Searching crystals that contain tantalum for a given volume per atom

One candidate at a time, PBE calculations in VASP give the volume per atom of 12 crystals that contain tantalum until one reaches 14.5 Å³, within 0.5 Å³. Candidates with their known mean atomic mass:

| candidate | mean atomic mass (u) |
|---|---|
| TaSi3 (Cu3Au type) | 66.3 |
| TiTaAlWC4 (P1) | 61.0 |
| TaSi (P4/nmm) | 104.5 |
| Ta5O (P4/mmm) | 153.5 |
| YTaI6 (P4/mmm) | 128.9 |
| Ta3Si2 (P-3m1) | 119.8 |
| Ta2N (P-3m1) | 125.3 |
| NaTaO2 (Pmmm) | 59.0 |
| TiTa2Si3 (P4/mmm) | 82.3 |
| LuTa2 (P4/nmm) | 179.0 |
| TaH (P6/mmm) | 91.0 |
| Ta6Mo (Im-3m) | 168.8 |

Earlier results for crystals that contain tantalum show that a higher mean atomic mass mostly goes with a larger volume per atom. This guides the choice.

1. First up: LuTa2. Result: 23.5 Å³.
2. Above target, so YTaI6 is chosen for its lower mean atomic mass of 128.9 u. It yields 49.2 Å³.
3. The rule of thumb fails for YTaI6, whose result drifted from the target. More than mean atomic mass is at work. To bring the value down, the next candidate has a lower mean atomic mass: TiTaAlWC4 (61.0 u). It returns 10.4 Å³.
4. Linear estimate from the last two results: a mean atomic mass near 68.2 u. Of the remaining candidates, TaSi3, at 66.3 u, comes nearest. Result: 14.7 Å³.

That matches 14.5 Å³ within the tolerance, so this is the crystal.